To find the pressure that brings the mean nearest-neighbour distance of Co2Sn3Pb (Fmm2) to 2.6813 Å, within a tolerance of 0.0030 Å, a sequence of PBEsol calculations was run with GPAW 26.7.0. In practice this question can only be addressed at 0, 2, 4, 6 and 8 GPa, since these are the only settings at which runs are possible.

Starting at 2 GPa, one obtains 2.6953 Å.

The result so far was too high, and since pressure usually brings the atoms closer together, the next run used 4 GPa, which gave 2.6823 Å.

This value is within the tolerance of the target, so no further runs were needed, and the search was complete after two runs.